At which biaxial strain in the (001) plane does the band gap of Si2Ge3SnN8 (Imm2) come to 1.91 eV, within 0.02 eV? This was determined from PBE calculations performed in VASP 6.6.1. The crystal structures used in these calculations had previously been relaxed with PBEsol. Runs are available at -2, -1, 0, +1 and +2 % and at no other settings.

An initial calculation at 0 % returned 2.17 eV.

With the value too high and only one run available, the direction was uncertain, so a second calculation was carried out at −2 %. It gave 2.34 eV.

The last two results, joined by a straight line, point to about +3.1 %. A calculation at the nearest available setting, +2 %, gave 1.91 eV.

With this value inside the tolerance, the search was concluded.